The task is to find the biaxial strain in the (001) plane for which the volume per atom of ZrTaCo4Si4 (Cmmm) equals 12.45 Å³, allowing 0.03 Å³. Runs are done with PBEsol in the unnamed plane-wave code. The available settings are -1.6, -0.8, 0, +0.8 and +1.6 %. No runs are possible between or beyond them.

First run at 0 %: 12.75 Å³.

-1.6 % next, because the value is too high and stretching a crystal usually gives it more volume. Result: 12.47 Å³.

Inside the tolerance, so search finished. Total: two runs.